**Required biaxial strain in the (001) plane for a given minimum direct gap of HfSnO4 (Cmmm)**

Goal: find the biaxial strain in the (001) plane that brings the minimum direct gap of HfSnO4 (Cmmm) to 3.069 eV within 0.009 eV, using r2SCAN calculations in VASP. My runs are limited to -1, -0.5, 0, +0.5 and +1 %.

A first calculation at 0 % yields 3.032 eV. The result lies below the target. To see which way the value moves, I made a second run at +0.5 %. It comes out at 2.988 eV. A linear estimate from the last two points puts the target near -0.42 %. I ran the closest setting, -0.5 %, and got 3.075 eV. That meets the target within tolerance. I ended the search after three runs.